This search covered 13 lead-doped crystals and sought a substitution energy of 8.35 eV, within 0.30 eV. Each candidate was calculated individually with HSE06 using the unnamed code.

The following table lists the candidates together with their distance to the site's neighbours, taken from earlier calculations.

```
candidate   crystal structure                      defect  mean distance to neighbours (Å)
AlRu                CsCl type  Pb-doped, cell of 32 atoms                           2.8006
Ga4InCu3O8               Pmm2  Pb-doped, cell of 32 atoms                           2.1509
SrSc2O4                  Cmcm  Pb-doped, cell of 42 atoms                           2.3221
CuAsS                    Pnma  Pb-doped, cell of 48 atoms                           2.7043
HfTi4N4                  I4/m  Pb-doped, cell of 36 atoms                           2.3871
ZnGeAs2                 I-42d  Pb-doped, cell of 40 atoms                           2.6630
CoSn2                  I4/mcm  Pb-doped, cell of 24 atoms                           3.1515
InNi3Sn2               P6/mmm  Pb-doped, cell of 36 atoms                           2.6610
InRh                CsCl type  Pb-doped, cell of 32 atoms                           2.7712
Al3Ni2                  P-3m1  Pb-doped, cell of 30 atoms                           2.7837
MoP                   WC type  Pb-doped, cell of 36 atoms                           2.6412
Al2Ru                    Fddd  Pb-doped, cell of 48 atoms                           2.7466
Rh                        fcc  Pb-doped, cell of 27 atoms                           2.7344
```

For lead-doped crystals, earlier results indicated that the substitution energy was mostly lower when the distance to the site's neighbours was larger. The choice of candidates followed this trend. The search started with Pb-doped ZnGeAs2 and obtained 0.70 eV. The result fell short of the target, so a candidate with a smaller distance to the site's neighbours was calculated next. For Pb-doped SrSc2O4, with 2.3221 Å, the result was 8.24 eV. The search among crystals ended here, as this candidate matched the target within the tolerance.